Looking among 10 crystals with the zinc-blende structure for a Young's modulus of 44.79 GPa within 8.00 GPa. Young's modulus is calculated for one candidate at a time, with r2SCAN+D3(BJ) in VASP 6.6.1. The mean nearest-neighbour distance of each candidate is known from earlier calculations.

```
candidate  mean nearest-neighbour distance (Å)
CdSe                                     2.644
AlSb                                     2.665
SnC                                      2.184
AlAs                                     2.447
CdTe                                     2.824
GaAs                                     2.442
BP                                       1.954
AlP                                      2.360
InSb                                     2.824
InP                                      2.545
```

The choice is guided by earlier results for crystals with the zinc-blende structure: where the mean nearest-neighbour distance is larger, the Young's modulus is mostly lower.

AlSb first: 82.36 GPa. To bring the result down, CdTe was tried, having a larger mean nearest-neighbour distance of 2.824 Å. It gives 37.66 GPa. This crystal meets the target of 44.79 GPa within tolerance. Search ends.